Goal: find the biaxial strain in its plane at which the maximum zone-centre phonon frequency without LO shift of TiTeS (single layer) reaches 355 cm⁻¹, within 2 cm⁻¹. Calculations with PBE in the unnamed code. We can compute at -2, -1, 0, +1 and +2 %, and at no setting in between.

Run 1: 0 %, result 345 cm⁻¹. Too low, and the direction is not yet known. Second run at −2 %: 364 cm⁻¹. The last two runs put the target at about −1.1 % on a straight line. The closest setting, −1 %, gives 355 cm⁻¹. That meets the target of 355 cm⁻¹ within tolerance. Search closed after three runs.